**Finding the strain along [001] under uniaxial stress that gives CoNi3Si8 (Cmmm) the wanted density**

At which strain along [001] under uniaxial stress does the density of CoNi3Si8 (Cmmm) reach 4.859 g/cm³, within 0.005 g/cm³? We answer this with PBE calculations in VASP. The workflow accepts only -3, -1.5, 0, +1.5 and +3 % as settings, so the answer has to come from this list.

Our first run uses +1.5 % and returns 4.800 g/cm³. With the value too low, we turn to -1.5 %, because stretching a crystal usually lowers its density. This run gives 4.858 g/cm³. The result falls within the tolerance, and we stop after two runs.